**Finding the biaxial strain in the (0001) plane at which SrCaNCl (R3m) reaches a target static permittivity**

In this exercise, we look for the biaxial strain in the (0001) plane at which SrCaNCl (R3m) has a static permittivity of 16.46, to within 0.20. The calculations use PBE in the unnamed code. You can only run the calculation at the following settings: 0, +1.2, +2.4 and +3.6 %.

The first run, at +1.2 %, gives 16.10.

We are below the target. To find out which direction helps, we run at +2.4 % as well, which gives 17.06. No setting reaches the target. The neighbouring settings +1.2 % and +2.4 % give results on either side of 16.46, but neither is within the tolerance. The closest is +1.2 %, with 16.10. A straight line between the two results reaches 16.46 at about +1.7 %.